### Finding a wanted formation energy among crystals of space group Pm

Which of 14 crystals of space group Pm has a formation energy of -0.3289 eV/atom, within 0.0400 eV/atom? To answer this, the formation energy is computed with PBE, using Quantum ESPRESSO 7.5, for one candidate at a time.

The mean atomic mass of each candidate is already known and is listed in the table below.

```
candidate      mean atomic mass (u)
Ga8As7P                        69.6
CoNi5Ir2Si8                    60.1
Al4NiPtIr2                     93.3
CoNiPt2Si4                     77.5
ScAl2GaN4                      28.1
Sr2AlIn3S8                     57.4
Ti4Ni2PdPtSi4                  60.2
ScNbNi2                        63.8
PdPtSiGe                      100.6
Cd3Pt3SnSb                    145.4
Ni3RuSi3Ge                     54.3
TaVSe5                         89.5
TiTa2WO8                       60.1
CdNi3Ge4Se8                    75.7
```

Among crystals of space group Pm, a higher mean atomic mass has mostly gone with a higher formation energy in earlier results, and the search makes use of this.

The first calculation is made for CoNi5Ir2Si8 and yields -0.5430 eV/atom.

This is too low, so the next candidate should have a higher mean atomic mass: Ga8As7P, with 69.6 u. It gives -0.3542 eV/atom.

This is close enough to the target of -0.3289 eV/atom, and the search among the crystals ends here.